The question here is which biaxial strain in the (0001) plane sets the volume per atom of NaMoSO (R3m) to 13.20 Å³, within 0.03 Å³, and we answer it with PET-OMAD-S calculations in UPET 0.3.1. Calculations are possible at -1, 0, +1 and +2 % and at no intermediate or further settings.

We start at +1 % and obtain 13.54 Å³. So far the result is too high, and stretching a crystal usually gives it more volume. The search therefore continues with 0 % and obtains 13.34 Å³.

Drawing a straight line through the last two results, we expect the target at about -0.7 %. The nearest setting, -1 %, yields 13.19 Å³. This lies within the tolerance of the target, so the search ends.